### Target maximum zone-centre phonon frequency without LO shift within crystals that contain strontium

Goal: find which of 11 crystals that contain strontium has a maximum zone-centre phonon frequency without LO shift of 714.29 cm⁻¹, within 20.00 cm⁻¹. The maximum zone-centre phonon frequency without LO shift is calculated for one candidate at a time with SevenNet-l3i5 in SevenNet. The candidates, with volume per atom as known from earlier calculations:

| candidate | volume per atom (Å³) |
|---|---|
| Ba2SrTi3O9 (Cmmm) | 12.8 |
| SrAl4 (I4/mmm) | 22.4 |
| SrCrPbBiSe6 (F-43m) | 28.6 |
| Sr2MgB2O6 (C2/m) | 11.7 |
| BaSrTiSnO6 (Pmm2) | 13.6 |
| Sr3ZrTi2O9 (P-3m1) | 13.1 |
| SrCa2F6 (P-3m1) | 14.9 |
| BaSrSnPbO6 (I-4) | 15.1 |
| SrCuPbO4 (I4mm) | 13.5 |
| Sr2NbSbO6 (P4/mmm) | 14.5 |
| SrHg2Si2 (Imm2) | 23.3 |

The choice follows earlier results for crystals that contain strontium: those with a larger volume per atom mostly have a lower maximum zone-centre phonon frequency without LO shift. Starting with SrHg2Si2: 305.11 cm⁻¹. To raise the result, the next crystal has a smaller volume per atom: BaSrSnPbO6, at 15.1 Å³. Its calculation gives 620.26 cm⁻¹. A linear estimate from the last two results points to a volume per atom near 12.7 Å³. The closest remaining candidate is Ba2SrTi3O9, at 12.8 Å³, which gives 703.92 cm⁻¹. That matches the target of 714.29 cm⁻¹ within the tolerance. Search done after three runs.